The question is at which pressure the lattice parameter a of NbWO4 (P2_1/c) reaches 5.0111 Å. A tolerance of 0.0020 Å is allowed. Calculations with PBE in SIESTA 5.4.2 answer it. The search is limited to the settings 0, 2, 4 and 6 GPa.

We start at 2 GPa. The result is 5.0236 Å. The value so far is too high. We know that pressure usually shortens the lattice parameters. The next setting is therefore 6 GPa. It gives 4.9975 Å.

From the last two runs, a straight line gives about 3.9 GPa. We take 4 GPa, the nearest setting. It returns 5.0111 Å. This is within the tolerance. The search ends.